For RbLiAu2 (P4/mmm) I look for the pressure that brings the density to 9.89 g/cm³ within 0.09 g/cm³. The runs are PBEsol calculations done in Quantum ESPRESSO. For this question I am restricted to runs at 0, 2, 4 and 8 GPa.

The first run, at 0 GPa, gives 9.32 g/cm³. The value so far is too low. Since pressure raises the density, I move to 2 GPa, which gives 9.90 g/cm³.

The result falls inside the tolerance, and I stop the search at this point. Interpolation between the runs puts exactly 9.89 g/cm³ at about 1.97 GPa.